The question for this part of the work was which of 11 crystals of three elements reaches a volume per atom of 19.3 Å³, within 0.6 Å³. We answered it with optB88-vdW calculations in CP2K, one candidate after another.

Below, each candidate appears with its mean atomic mass, which was available from the outset.

| candidate | mean atomic mass (u) |
|---|---|
| AlGaBi2 (P-4m2) | 129 |
| CdPbS2 (P4/mmm) | 96 |
| ZrMoC (I4_1md) | 66 |
| GaInO3 (R3) | 47 |
| AlB7Sb8 (Pmm2) | 67 |
| K3LiF4 (Pm-3m) | 25 |
| GaIn2P3 (Imm2) | 65 |
| Zr3WTe8 (Imm2) | 123 |
| PtMoS4 (P-3m1) | 70 |
| Ga5As4P (Imm2) | 68 |
| HfTiS4 (P-3m1) | 59 |

Among crystals of three elements, a higher mean atomic mass has generally gone together with a larger volume per atom in earlier results, so the search was steered accordingly.

1. The search opened with ZrMoC, which gave 14.8 Å³.
2. With the value below the target, we moved to PtMoS4, whose mean atomic mass of 70 u is higher, and found 19.1 Å³.

This is the crystal that was sought, so the search ended here after two runs.